### Tuning the volume per atom of Ti4VN5 (R-3m) by biaxial strain in the (11-20) plane

The question here concerns Ti4VN5 (R-3m): for what biaxial strain in the (11-20) plane is its volume per atom equal to 9.648 Å³, within 0.010 Å³? I address it with r2SCAN, as implemented in VASP. Calculations are available only at the following settings: 0, +0.75, +1.5 and +2.25 %.

I started the search at 0 %, where the value comes out as 9.346 Å³. The search has so far produced a value that is too low. As stretching a crystal usually gives it more volume, the setting to try next is +0.75 %. Its result is 9.444 Å³. On a linear estimate from the last two runs, the target lies at about +2.31 %. The next run was therefore at +2.25 %, which is as close as the settings allow, and it gives 9.645 Å³. That is close enough to 9.648 Å³, and the search is complete.